Minimum optical phonon frequency across crystals of space group Pmm2: locating a target value

The question is which of 9 crystals of space group Pmm2 has a minimum optical phonon frequency of 55.29 cm⁻¹, within 1.00 cm⁻¹. The minimum optical phonon frequency is calculated with PBE in VASP, one candidate at a time.

The table below lists the bulk modulus of every candidate, taken from earlier calculations.

```
candidate   bulk modulus (GPa)
InCdAg2                   65.0
AlGaIn2P4                 68.8
KLiTa2O6                 149.7
Mg2CdHgSe4                44.4
AlGaIn2Sb4                41.4
MgCd2HgSe4                44.4
SnPbSeS                   40.4
AlGaIn2As4                54.5
GaInSbP                   50.5
```

Among crystals of space group Pmm2, a higher bulk modulus mostly goes with a higher minimum optical phonon frequency, according to earlier results. The search uses this trend to pick the next candidate.

For KLiTa2O6, the first candidate, the result is 73.71 cm⁻¹. The value is too high, which points to a lower bulk modulus. The next candidate, AlGaIn2P4 at 68.8 GPa, gives 64.36 cm⁻¹. With the result above the target, the search moves to a lower bulk modulus and takes GaInSbP (50.5 GPa), which gives 55.61 cm⁻¹. This is the crystal that matches 55.29 cm⁻¹, found after three runs.